Goal: find, among 10 crystals of three elements, a crystal whose mean nearest-neighbour distance is 2.3257 Å give or take 0.0200 Å. Method: r2SCAN+rVV10, code: unnamed code, one crystal per run. Below is the mean atomic mass of each candidate, known before the search starts.

| candidate | structure | mean atomic mass (u) |
|---|---|---|
| Bi4Te3S3 | C2/m | 131.49 |
| PbTiO3 | Amm2 | 60.61 |
| ZnPbO3 | R-3 | 64.12 |
| AlIn2As3 | P3m1 | 80.23 |
| CuSnSb | Pmn2_1 | 101.34 |
| Al4CoIr2 | R-3m | 78.76 |
| Hf3NbS8 | P-3m1 | 73.74 |
| HfCdO3 | R-3 | 67.78 |
| TiMoSe4 | P-6m2 | 76.62 |
| WPI | P6_3mc | 113.90 |

Earlier results tell us that for crystals of three elements, the mean nearest-neighbour distance is mostly larger when the mean atomic mass is higher. That guides the choice here. For ZnPbO3, the first candidate, the mean nearest-neighbour distance is 2.0563 Å. Too low. The next candidate is AlIn2As3, with a higher mean atomic mass of 80.23 u, and it gives 2.5360 Å. Fitting a straight line to the last two results gives an estimated mean atomic mass of 73.17 u. Hf3NbS8, at 73.74 u, is the best match left. It yields 2.5081 Å. The result is above the target. We move to a lower mean atomic mass and pick HfCdO3 (67.78 u), which gives 2.0758 Å. End of search, four runs in total. To reach 2.3257 Å, the crystal would need a mean atomic mass between 67.78 u and 73.74 u, as both the results and the search rule indicate. None of the remaining untried candidates lies there. The closest value we obtained was 2.5081 Å, for Hf3NbS8.